## Screening of films with (11-20) faces for a target ionisation energy

Calculations with PBEsol in GPAW are used to find, among 12 films with (11-20) faces, one with an ionisation energy of 4.053 eV within 0.100 eV. Each calculation treats a single candidate.

From earlier calculations, the band gap of the candidates is as follows.

| candidate | crystal structure | film | band gap (eV) |
|---|---|---|---|
| YCuSO(11-20) | R3m | 11.4 Å | 1.5 |
| Y2SeC(11-20) | R-3m | 3.7 Å | 1.1 |
| TiZnO3(11-20) | R-3 | 5.1 Å | 2.8 |
| AgBiS2(11-20) | R-3m | 8.3 Å | 1.7 |
| Mg2TeSe(11-20) | – | 9 Å, Se at the surface | 2.7 |
| KZnP(11-20) | P6_3/mmc | 4.0 Å | 1.4 |
| Ga2InAs3(11-20) | P3m1 | 4.1 Å | 1.5 |
| AlGa2As2P(11-20) | P3m1 | 10.0 Å | 0.8 |
| GaAlAs2(11-20) | R3m | 12.0 Å | 0.9 |
| YAlO3(11-20) | R-3c | 7.9 Å | 4.0 |
| MgZnTe2(11-20) | R3m | 11.0 Å | 1.9 |
| ScAlIn2As4(11-20) | P3m1 | 8.4 Å | 1.2 |

In earlier results for films with (11-20) faces, the band gap and the ionisation energy mostly rise together, a larger band gap corresponding to a higher ionisation energy. This trend directs the search.

The search begins with Y2SeC(11-20). Its ionisation energy is 3.383 eV. Since the value is too low, the search moves to a larger band gap and takes AgBiS2(11-20) (1.7 eV), which yields 5.211 eV. A straight line through the last two results places the target at a band gap of about 1.3 eV. Of the remaining candidates, KZnP(11-20) comes nearest (1.4 eV), and it gives 3.172 eV. The result falls short of the target. The next candidate is therefore YCuSO(11-20), whose band gap is larger at 1.5 eV. Its result is 4.013 eV. This is the crystal that was looked for, and the search stops here.